Crystals of space group Fm-3m that contain tungsten: screening by longitudinal speed of sound

The aim is a longitudinal speed of sound of 4.83 km/s, within 0.09 km/s, among 9 crystals of space group Fm-3m that contain tungsten. Each candidate gets its own PET-OMAD-S calculation in UPET 0.3.1. From earlier runs, the mean nearest-neighbour distance of each candidate is as follows.

| candidate | mean nearest-neighbour distance (Å) |
|---|---|
| RbKW2O6 | 2.13 |
| ZnWPb2O6 | 2.12 |
| Ca2ZnWO6 | 2.09 |
| KW3 | 2.81 |
| CuW2O6 | 2.00 |
| RbW2O6 | 2.03 |
| CrW3 | 2.67 |
| Ba2ZnWO6 | 2.14 |
| VW3 | 2.69 |

Among crystals of space group Fm-3m that contain tungsten, a larger mean nearest-neighbour distance has mostly gone with a lower longitudinal speed of sound in earlier results, so the choice is made with that in mind. First candidate: RbKW2O6, with a longitudinal speed of sound of 6.83 km/s. Above target, so the next pick is VW3, whose mean nearest-neighbour distance, 2.69 Å, is larger. Result: 4.89 km/s. This is the crystal we were looking for, so the search stops here.